**Matching a wanted maximum zone-centre phonon frequency without LO shift across crystals of space group Cm**

The task: find one of 10 crystals of space group Cm whose maximum zone-centre phonon frequency without LO shift is 695.5 cm⁻¹, within 30.0 cm⁻¹. We calculate candidates one by one with r2SCAN in the unnamed code. Earlier work gives us the volume per atom for all candidates. The table collects them.

<table>
<tr><th>candidate</th><th>volume per atom (Å³)</th></tr>
<tr><td>ZnCd3HgS5</td><td>24.22</td></tr>
<tr><td>NbGa2SbO8</td><td>12.41</td></tr>
<tr><td>CdCu2PbTeS3</td><td>24.13</td></tr>
<tr><td>CaMg2ZnCd2O6</td><td>14.07</td></tr>
<tr><td>GaInN2</td><td>13.38</td></tr>
<tr><td>ZnCd3HgSe5</td><td>27.64</td></tr>
<tr><td>ZnCd3HgTe5</td><td>33.85</td></tr>
<tr><td>AlGaO3</td><td>9.93</td></tr>
<tr><td>Sc2SiGeO7</td><td>11.97</td></tr>
<tr><td>Al4SbAsP2</td><td>23.15</td></tr>
</table>

Earlier data on crystals of space group Cm show a trend. Those with a larger volume per atom mostly have a lower maximum zone-centre phonon frequency without LO shift. We let this trend guide the search.

Candidate one is AlGaO3. The calculation gives 805.6 cm⁻¹. This is too high. So we pick a crystal with a larger volume per atom: NbGa2SbO8, with 12.41 Å³. It gives 923.8 cm⁻¹. Against expectation, NbGa2SbO8 takes us further from the target. Other factors besides the volume per atom matter. We keep searching. We need a lower value, so we move to a larger volume per atom. GaInN2 has 13.38 Å³ and gives 683.0 cm⁻¹. This is within the tolerance of the target, and the search stops after three runs.